We searched for the biaxial strain in the (0001) plane that brought the mean nearest-neighbour distance of GeSnTe2 (R-3m) to 3.0416 Å, within 0.0020 Å, using PBEsol calculations performed with VASP. The grid of settings comprised 0, +1.2, +2.4 and +3.6 % only.

The initial setting was +3.6 %, giving 3.0543 Å. The result was too high. It is known that stretching a crystal usually moves its atoms apart. The search therefore moved to +1.2 %, and this run gave 3.0277 Å. A linear estimate from the last two runs placed the target near +2.5 %, so the next run was made at +2.4 %, the closest available setting. It gave 3.0420 Å. This lay close enough to the target of 3.0416 Å, and the search stopped after three runs.

Each calculation reported in this section appears in the table below, in the order in which it was run.

| strain (%) | mean nearest-neighbour distance (Å) |
|---|---|
| 3.6 | 3.0543 |
| 1.2 | 3.0277 |
| 2.4 | 3.0420 |